A crystal with a wanted bulk modulus among crystals that contain oxygen

Problem: which of 12 crystals that contain oxygen has a bulk modulus of 172 GPa, within 4 GPa? The bulk modulus is calculated for one candidate at a time with PET-OMat-S in UPET.

Here are the candidates together with their volume per atom, taken from earlier calculations.

| candidate | structure | volume per atom (Å³) |
|---|---|---|
| BaPbO3 | cubic perovskite | 16.48 |
| TaVO4 | P-42_1m | 11.52 |
| Fe3Au3O8 | R32 | 12.96 |
| Fe2SnPbO6 | R3 | 12.56 |
| TiNbCr2O8 | Cmmm | 10.92 |
| WMoO6 | P-1 | 14.03 |
| Ga2FeO4 | spinel | 11.08 |
| KYCr2O6 | P4/mmm | 11.28 |
| SrEu3O4 | Pm-3m | 16.72 |
| Na3InCo2O6 | C2/m | 10.76 |
| Ca2TiRuO6 | P4/mmm | 11.82 |
| MgZnO2 | P-4m2 | 12.32 |

For crystals that contain oxygen, a larger volume per atom mostly goes with a lower bulk modulus, as earlier results show. We use this to choose.

The first candidate is TaVO4, whose bulk modulus comes out as 209 GPa. To bring the value down, Fe3Au3O8 is calculated (volume per atom 12.96 Å³, larger): 141 GPa. A straight line through the last two results puts the target at a volume per atom of about 12.30 Å³. Of the remaining candidates, MgZnO2 (12.32 Å³) comes nearest and gives 120 GPa. Against the rule of thumb, the result for MgZnO2 moved away from the target, so volume per atom is not all that counts. The search continues. To bring the value up, the next candidate has a smaller volume per atom: Ca2TiRuO6 (11.82 Å³). It returns 174 GPa. With this crystal the search ends after four runs.